We want to find which of 10 crystals of space group P-43m that contain phosphorus has a lattice parameter a of 5.4509 Å, within 0.0300 Å. We calculate the lattice parameter a for one candidate at a time with PBE in VASP.

The table below lists the known mean atomic mass of each candidate.

| candidate | mean atomic mass (u) |
|---|---|
| Ga4SbP3 | 61.70 |
| Ga4AsP3 | 55.84 |
| SiP7 | 30.61 |
| AlP7 | 30.48 |
| Ga4Bi3P | 117.10 |
| IrB3P4 | 43.57 |
| AlGa3P4 | 45.01 |
| Ga4Sb3P | 84.39 |
| Ga4As3P | 66.83 |
| SbP3S4 | 42.87 |

Earlier results for crystals of space group P-43m that contain phosphorus show that those with a higher mean atomic mass mostly have a larger lattice parameter a. I use this to guide the choice.

The first candidate is Ga4As3P, and its lattice parameter a is 5.6874 Å. This is above the target, so we pick a crystal with a lower mean atomic mass next: Ga4AsP3, with a mean atomic mass of 55.84 u. It gives 5.5608 Å. The last two results suggest, by a straight line, a mean atomic mass of about 46.30 u for the target. Among the candidates left, AlGa3P4 (45.01 u) is nearest, and its result is 5.5029 Å. A straight line through the last two results places the target at a mean atomic mass of about 35.28 u. Of the remaining candidates, SiP7 comes closest (30.61 u), and it gives 5.4560 Å. That is close enough to 5.4509 Å, and the search ends with this crystal.